# The density of crystals of space group P4/mmm and the search for a target value

The search is among 11 crystals of space group P4/mmm. The target is a density of 9.24 g/cm³, within 0.30 g/cm³. Calculations are made singly, with PBE in VASP 6.6.1.

The mean atomic mass is already known for each candidate. It is listed below.

| candidate | mean atomic mass (u) |
|---|---|
| LiNbBr2 | 64.91 |
| Rb | 85.47 |
| HoMoN2 | 72.22 |
| PdGe | 89.53 |
| MgBr3 | 66.00 |
| Si4S | 28.88 |
| NaCdF4 | 35.23 |
| HfIn2Se5 | 100.37 |
| Al2BP3 | 26.28 |
| Na3AlO3 | 20.56 |
| LiHfO2 | 54.36 |

Among crystals of space group P4/mmm, a higher mean atomic mass has mostly been found together with a higher density. The choice of candidates is guided by this.

A first calculation is made for Al2BP3. It gives 3.29 g/cm³.

Too low a value is found. Next comes HoMoN2, whose mean atomic mass is higher, at 72.22 u. The result is 9.39 g/cm³.

This crystal is accordingly the one looked for, and no further crystals are examined.